I tried to determine the biaxial strain in the (001) plane at which Na3AlP2 (Ibam) reaches a minimum direct gap of 2.38 eV, allowing a deviation of 0.01 eV. All runs were done with r2SCAN in VASP. My calculations are limited to the settings -4.5, -3, -1.5 and 0 %.

I began with a run at 0 %, which gave 2.20 eV. Since I had started at one end of the range and the result was too low, I could only move in one direction. I chose -1.5 % next, and it gave 2.24 eV. The last step went the right way but not far enough, so I went further on to -3 %. This gave 2.31 eV. A straight line through the last two runs reaches the target at about -4.5 %. The nearest setting I could use was -4.5 %, and it gave 2.38 eV. The result is within the tolerance, which ended the search after four runs.